**Target volume per atom of RbLi4La (P6/mmm): determination of the required strain along [0001] under uniaxial stress**

Sought is the strain along [0001] under uniaxial stress at which RbLi4La (P6/mmm) has a volume per atom of 36.308 Å³, within 0.030 Å³. Calculations with r2SCAN+rVV10 in VASP are used. Only -3, -2, -1 and 0 % are supported as settings for new runs.

A first run is made at 0 %, giving 36.721 Å³.

It is known that stretching a crystal usually gives it more volume. With the current value too high, -1 % was therefore chosen next, and 36.522 Å³ was obtained.

From a straight line through the last two results, the target is expected at about -2.1 %. The run at -2 %, the nearest possible, gives 36.312 Å³.

This is within the tolerance, and the search ends.